The task is to find one of 11 crystals that contain gold whose maximum atomic spin moment is 4.74 μB, within 0.20 μB. The maximum atomic spin moment is obtained from calculations with PBE+U in VASP, made for a single candidate at a time.

The table below gives the volume per atom of every candidate, taken from earlier calculations.

```
candidate     structure  volume per atom (Å³)
Gd3Hf2AuBi3    P6_3/mcm                 26.01
EuAu4Pb6          I-42m                 29.79
Gd5Zn3Au9Si4        P-6                 19.61
CrAuF4           P2_1/m                 15.84
Ni3AuO4          P4_2mc                 11.46
Eu5In4Au2          Pbam                 30.03
V2Ni2Au2O11        C2/m                 12.54
CoAuO3             Cmcm                 12.02
GdAu4Si2       P4_2/mmc                 18.74
Gd2AuSi2Ge         Fmmm                 20.91
EuAu4Sb12          Im-3                 28.65
```

For crystals that contain gold, earlier results suggest a simple guide: a larger volume per atom usually comes with a larger maximum atomic spin moment. The choice of candidates follows this rule.

Taking CrAuF4 as the first candidate, we obtain a maximum atomic spin moment of 3.00 μB. Since the result falls short of the target, we turn to a larger volume per atom and take Gd2AuSi2Ge, with 20.91 Å³, which gives 6.93 μB. Taking the last two results as lying on a straight line, one expects the target near a volume per atom of 18.08 Å³. We therefore calculate GdAu4Si2, whose volume per atom of 18.74 Å³ is the closest left, and obtain 6.90 μB. The search ends after three runs without a crystal that meets the requirement. Both the values obtained and the guiding rule indicate that a volume per atom between 15.84 Å³ and 18.74 Å³ would be needed, yet no untried candidate has a volume per atom in that range. Of the crystals examined, CrAuF4 came nearest, with 3.00 μB.